Let us ask at what pressure the band gap of BaTiO3 (cubic perovskite) equals 1.95 eV, allowing a tolerance of 0.01 eV. The answer comes from calculations with PBE, made in the unnamed code. For this question the available settings are -2, -1, 0, 0.9, 2.1, 4.5, 9, 15, 22.5 and 30 GPa, and the answer must be drawn from among them.

Starting at 30 GPa, we find 2.01 eV. The first run used a setting at one end of the available range, and its value came out too high. Only the settings on one side of it therefore remain, and the next is 22.5 GPa, which gives 2.00 eV. The last step went the right way but not far enough, so the next run is made further on, at 9 GPa. It gives 1.89 eV. A straight line through the last two runs reaches the target at about 16.36 GPa. The nearest setting available is 15 GPa, which gives 1.95 eV. With this result inside the tolerance, the search is complete. It took four runs.

The following table summarizes the runs just described, listed in the order in which they were made.

```
pressure (GPa)  band gap (eV)
30                       2.01
22.5                     2.00
9                        1.89
15                       1.95
```